## The volume per atom of ZnS (P6_3mc) and the biaxial strain in the (10-10) plane needed to hit the target

My goal was a volume per atom of 19.907 Å³ for ZnS (P6_3mc), within 0.030 Å³, by adjusting the biaxial strain in the (10-10) plane. I did the calculations in LAMMPS 22 Jul 2025 at the Stillinger-Weber level. Any run I do has to be at one of -1.6, -0.8, 0, +0.8 and +1.6 %, as no other settings are possible.

Starting at 0 %, I got a value of 19.749 Å³. The value so far was too low. Since stretching a crystal usually gives it more volume, I knew which side to go to, and the next run at +1.6 % gave 20.032 Å³. A linear estimate from the two latest runs gives about +0.89 %. The nearest available setting is +0.8 %, and there the result was 19.890 Å³. This meets the target of 19.907 Å³ within the tolerance, and I ended the search after three runs.